**Control of the lattice parameter a of Ti3SiC2 (P6_3/mmc) by way of the pressure**

This search looks for the pressure at which the lattice parameter a of Ti3SiC2 (P6_3/mmc) equals 3.0366 Å, with a tolerance of 0.0020 Å. The calculations are done with r2SCAN in the unnamed code. Calculations are available only at 0, 1.5, 3 and 6 GPa.

Starting at 1.5 GPa, the calculation returns 3.0593 Å. So far the result is too high. It is known that pressure usually shortens the lattice parameters. The search therefore moves to 6 GPa, which gives 3.0370 Å. With the target at 3.0366 Å, the result falls within the tolerance. The search therefore stops.